For ScAlO3 (Pnma), the biaxial strain in the (001) plane was sought at which the calculated mean nearest-neighbour distance equals 1.929 Å within 0.001 Å. All runs used rigid-ion Morse in LAMMPS. At -2.4, -1.2, 0, +1.2 and +2.4 %, and at no other setting, runs could be performed.

The first run, at 0 %, gives 1.941 Å. So far the result is too high, and stretching a crystal usually moves its atoms apart. The search therefore moves to -2.4 %, where the value is 1.929 Å. The result meets the target of 1.929 Å within the tolerance, which ends the search.